Let us find the biaxial strain in the (0001) plane at which ZnBeTeSe (P3m1) reaches an in-plane stress of -0.870 GPa, to within 0.200 GPa. We try settings one at a time, calculating each with VASP at the PBE level. For this exercise, a calculation can be done at -1.5, -0.75, +0.75 and +1.5 %, but not in between or beyond these values.

Run one is at +0.75 % and yields 0.932 GPa.

With the result too high, we use a piece of physics: more stretching needs more tensile stress. That puts the next setting at -0.75 %, and the calculation gives -0.973 GPa. This meets the target of -0.870 GPa within the tolerance, which took two runs in all.